The question is which of 12 crystals of space group R-3m that contain oxygen has a maximum zone-centre phonon frequency without LO shift of 892 cm⁻¹, within 9 cm⁻¹. The maximum zone-centre phonon frequency without LO shift is calculated with SevenNet-0 in SevenNet, one candidate at a time.

Earlier calculations give the following mean nearest-neighbour distances for the candidates:

\begin{tabular}{lr}
\hline
candidate & mean nearest-neighbour distance (Å) \\
\hline
In2TeO & 2.6730 \\
Mg2Ti3GaO8 & 2.0049 \\
Ca3Ta2O8 & 1.9656 \\
KBiO2 & 2.5438 \\
Au2IO3 & 2.2248 \\
LiCoO2 & 1.9815 \\
KAsO2 & 2.3297 \\
Au2ClO3 & 2.2041 \\
Zr2CO & 2.3113 \\
Zr2NO & 2.2855 \\
Zr3HfO8 & 2.2124 \\
Au2BrO3 & 2.2141 \\
\hline
\end{tabular}

What helps in picking candidates is that, for crystals of space group R-3m that contain oxygen, earlier results mostly pair a larger mean nearest-neighbour distance with a lower maximum zone-centre phonon frequency without LO shift.

First up is Au2BrO3, with a maximum zone-centre phonon frequency without LO shift of 482 cm⁻¹.

The result is below the target, so I moved to a crystal with a smaller mean nearest-neighbour distance, namely Ca3Ta2O8 (1.9656 Å). That gives 887 cm⁻¹.

So this crystal is the one, found after two runs.